Question: at what biaxial strain in the (001) plane is the minimum direct gap of SiSe2 (Ibam) equal to 3.468 eV, within 0.020 eV? Method: GLLB-SC calculations with GPAW. All structures had first been relaxed with a separate method, r2SCAN+D3(BJ). Keep in mind that runs can be done at -3, -1.5, 0, +1.5 and +3 % and nowhere in between.

The search begins at 0 %, which gives 3.503 eV. The result lies above the target. A second run at +3 % shows which way to go: it gives 3.693 eV.

The value moved the wrong way. On the other side, at -1.5 %, it is 3.419 eV. Neither -1.5 % nor 0 % lands within the tolerance, although their results lie on either side of 3.468 eV. Of the two, 0 % comes closest, with 3.503 eV. Linear interpolation suggests the target would be met at about -0.6 %.